**Search for a target work function among films with (111) faces**

From a set of 10 films with (111) faces, a crystal with a work function of 3.796 eV, within 0.040 eV, is to be found. For this, PBE calculations in VASP are carried out on one candidate after another. The following table gives, for each candidate, the mean nearest-neighbour distance taken from earlier calculations.

| candidate | crystal structure | film | mean nearest-neighbour distance (Å) |
|---|---|---|---|
| FePd3(111) | Cu3Au type | 6.7 Å | 2.6837 |
| NiSi2(111) | fluorite | 6.3 Å | 2.3276 |
| Ag(111) | fcc | 16.8 Å | 2.9203 |
| Ga2Au(111) | – | 7 Å, Ga at the surface | 2.6707 |
| Co3Ag(111) | Cu3Au type | 8.5 Å | 2.4707 |
| InAg3(111) | – | 10 Å, Ag at the surface | 2.9673 |
| Mg2Zr9Al(111) | – | 8 Å, Mg at the surface | 3.0023 |
| CoRu(111) | – | 8 Å, Ru at the surface | 2.4930 |
| MgIn3(111) | Cu3Au type | 8.0 Å | 3.2283 |
| Ni3Ag2(111) | – | 10 Å, Ag at the surface | 2.4782 |

The choice of the next candidate is guided by earlier results for films with (111) faces, in which a larger mean nearest-neighbour distance is mostly accompanied by a smaller work function. The search starts with FePd3(111), for which the calculation gives 4.963 eV. As the value is too high, a candidate with a larger mean nearest-neighbour distance is selected, namely MgIn3(111), with 3.2283 Å. Its result is 3.819 eV. This lies within the tolerance, and the crystal is accordingly the one being looked for.